**Setting the biaxial strain in the (110) plane for a target density in HfNb2N3 (I4/mmm)**

The task is to find the biaxial strain in the (110) plane at which HfNb2N3 (I4/mmm) has a density of 9.717 g/cm³, within 0.010 g/cm³. Calculations with MACE-MPA-0, run in MACE 0.3.16, provide the answer. The available runs cover 0, +0.5, +1 and +1.5 % and nothing in between.

The search opens at +0.5 %, where the result is 9.855 g/cm³. It is known that stretching a crystal usually lowers its density. With the current value too high, the search moves to +1.5 % and obtains 9.718 g/cm³. With the target reached within the tolerance, no further runs are needed. In total the search took two runs.